# A target maximum zone-centre phonon frequency without LO shift among crystals of space group C2/m that contain rhodium

Here the search runs over 11 crystals of space group C2/m that contain rhodium. The aim is a maximum zone-centre phonon frequency without LO shift of 255 cm⁻¹, within 20 cm⁻¹, and each candidate is calculated separately with MACE-MPA-0 in MACE. The following table gives, for each candidate, the bulk modulus obtained in earlier calculations.

| candidate | bulk modulus (GPa) |
|---|---|
| Ni2Rh3 | 238 |
| Al3Ni2Rh | 177 |
| Sr4NbRhO8 | 117 |
| Sr4RhSbO8 | 105 |
| CoPt2Rh | 246 |
| Co2Rh | 212 |
| Fe3Ni8Rh | 209 |
| Ta2Co3RhRu2 | 254 |
| Al4CuRh | 133 |
| Pd2RhIr | 238 |
| LiAg3Rh2O6 | 92 |

Within crystals of space group C2/m that contain rhodium, earlier results show a higher bulk modulus mostly paired with a lower maximum zone-centre phonon frequency without LO shift, and this is what guides the choice here.

First we calculate LiAg3Rh2O6, which gives 525 cm⁻¹.

This is too high, so the next candidate should have a higher bulk modulus: Fe3Ni8Rh, with a bulk modulus of 209 GPa. It gives 281 cm⁻¹.

The two latest results, taken on a straight line, point to a bulk modulus of roughly 221 GPa. We choose Co2Rh, whose bulk modulus of 212 GPa is the nearest remaining, and obtain 243 cm⁻¹.

The result meets the target of 255 cm⁻¹ within the tolerance, and this crystal is the one sought.